Tuning the transverse strain of Co3Pd (P-3m1) by strain along [0001] under uniaxial stress

The strain along [0001] under uniaxial stress is varied until the calculated transverse strain of Co3Pd (P-3m1) comes within 0.070 % of −0.382 %. All runs use PET-OMat-S in UPET 0.3.1. The setting can take only the values -3, -1.5, +1.5 and +3 %, and no others are available for calculation.

Starting at −1.5 %, the calculation gives 0.366 %.

At this stage the result was too high. It is known that a crystal that is stretched in one direction usually shrinks across it. Accordingly, the search moved to +1.5 %, where the calculated value was −0.356 %.

This satisfies the tolerance. In total the search comprised two runs.